**Locating a given mean nearest-neighbour distance among crystals that contain silver**

A search was made among 13 crystals that contain silver for a mean nearest-neighbour distance of 1.485 Å, within 0.060 Å, with each candidate calculated in turn using PBEsol in VASP 6.6.1. The candidates are listed below together with their mean atomic mass, which was known in advance.

\begin{tabular}{lrr}
\hline
candidate & structure & mean atomic mass (u) \\
\hline
AgPtMo2 & Pmm2 & 123.7 \\
AgAu3Pd2 & C2/m & 151.9 \\
Li3La2Ag & R-3m & 67.8 \\
LiAgF2 & C2/m & 38.2 \\
Mn6ZnAgCN & P4/mmm & 52.9 \\
Tl2AgBiCl6 & Fm-3m & 93.8 \\
NdAgSn & P6\_3mc & 123.6 \\
KAgH2O2 & Pma2 & 30.2 \\
Li2AgAu & Heusler & 79.7 \\
AlInAg2Se4 & I-4 & 84.2 \\
LiAgH2O2 & Pma2 & 24.8 \\
InAg6AuS4 & R-3 & 90.6 \\
AlCu2Ag & F-43m & 65.5 \\
\hline
\end{tabular}

Earlier results for crystals that contain silver showed that those with a higher mean atomic mass mostly had a larger mean nearest-neighbour distance, and this guided the choice of candidates. The first calculation, for AgPtMo2, yielded 2.711 Å. Being too high, the result led to the choice of LiAgF2, a crystal with a lower mean atomic mass of 38.2 u, which yielded 2.017 Å. To lower the result, a candidate with a lower mean atomic mass was selected, namely LiAgH2O2 (24.8 u). It gave 1.332 Å. A straight line through the last two results put the target at a mean atomic mass of about 27.8 u. Of the candidates left, KAgH2O2 came nearest, at 30.2 u, and it gave 1.476 Å. This crystal satisfied the requirement of 1.485 Å, and the search closed after four runs.